For Sc (fcc), the volume per atom is sought at which the pressure equals 5.8 GPa to within 0.5 GPa. The calculations use RPBE in the unnamed code. Runs can be carried out at the following settings only: 22.707, 23.086, 23.739, 24.771, 25.803, 26.835, 27.867 and 28.9 Å³.

The search begins at 27.867 Å³, with a result of -3.3 GPa.

As a smaller volume means a higher pressure, and the present result is too low, the setting 24.771 Å³ lies on the appropriate side. Its run gives 2.1 GPa.

By a linear estimate from the last two runs, the target lies near 22.65 Å³. The closest available setting, 22.707 Å³, gives 7.4 GPa.

A linear estimate through the two latest runs gives about 23.33 Å³. The run at the nearest setting, 23.086 Å³, yields 6.1 GPa.

The target is 5.8 GPa, and this result falls within the tolerance. The search ends after four runs.